Our question is simple to state: what biaxial strain in the (0001) plane brings the in-plane stress of Ag5As (R32) to -1.3 GPa, to within 0.3 GPa? Calculations with PET-OMAD-S in UPET 0.3.1 will tell us. Runs are available at -1.6, -0.8, +0.8 and +1.6 % and at no other settings.

Our starting point is -1.6 %, which gives -3.3 GPa. A value that is too low can be corrected with some basic physics: more stretching needs more tensile stress. So we move to +0.8 %. This gives 0.8 GPa. A linear estimate from the last two runs points to about -0.43 %. The nearest setting available is -0.8 %, and there the result is -1.5 GPa. That result is close enough to -1.3 GPa, and we can stop.